### A target maximum zone-centre phonon frequency without LO shift among crystals of two elements

We have 10 crystals of two elements. We want one whose maximum zone-centre phonon frequency without LO shift is 451.0 cm⁻¹, give or take 20.0 cm⁻¹. Candidates are calculated one by one with PET-MAD-S 1.6 in UPET.

We start from known values. Earlier calculations give the mean nearest-neighbour distance listed here for each candidate.

```
candidate    structure  mean nearest-neighbour distance (Å)
BeCu2      cubic Laves                                2.452
Sc2O3             R-3c                                2.064
LaBr3           P6_3/m                                3.109
NbSe         NiAs type                                2.648
Li3Zn           I4/mmm                                2.849
ScTi5            P-62m                                2.902
LaAg         CsCl type                                3.287
MgNi         CsCl type                                2.606
SrN2            I4/mmm                                1.663
Hf3Ru2          P6_3/m                                2.615
```

Earlier work on crystals of two elements helps here. In those crystals, the maximum zone-centre phonon frequency without LO shift mostly falls as the mean nearest-neighbour distance rises. So we pick candidates accordingly.

First up is Li3Zn, with a result of 383.3 cm⁻¹. This is below the target. Next comes NbSe, whose mean nearest-neighbour distance is smaller: 2.648 Å. It gives 240.6 cm⁻¹. So NbSe moved us away from the target. The rule of thumb fails here, and the mean nearest-neighbour distance is not the whole story. The search goes on. A smaller mean nearest-neighbour distance should bring the value up. So we try BeCu2, at 2.452 Å. The result is 438.4 cm⁻¹. This is the crystal we were looking for.